Our target is a mean nearest-neighbour distance of 2.4171 Å for Al4As3P (Amm2), within 0.0005 Å. We vary the shear strain between [001] and [010] and calculate each setting with PBEsol in VASP. At present the workflow accepts just the settings 0, +1.8, +3.6 and +5.4 %.

We begin with a run at +5.4 %, which gives 2.4081 Å.
Because the first run starts at the end of the available range and falls short of the target, the search continues only on the remaining side. Setting +1.8 % follows and yields 2.4153 Å.
Still short of the target, we push further to 0 %, which gives 2.4172 Å.
The result matches 2.4171 Å within the tolerance, and the search stops after three runs.